At what strain along [001] under uniaxial stress does the mean nearest-neighbour distance of BP (zinc blende) come to 1.948 Å, within 0.001 Å? This is settled by calculations with LDA in GPAW. Runs could be performed at 0, +0.8, +1.6 and +2.4 % and at no other settings.

The search starts at 0 %, which gives 1.945 Å.

The result is too low, and because stretching a crystal usually moves its atoms apart, the search moves to +0.8 %, where the value is 1.949 Å.

This is close enough to the target, and two runs suffice.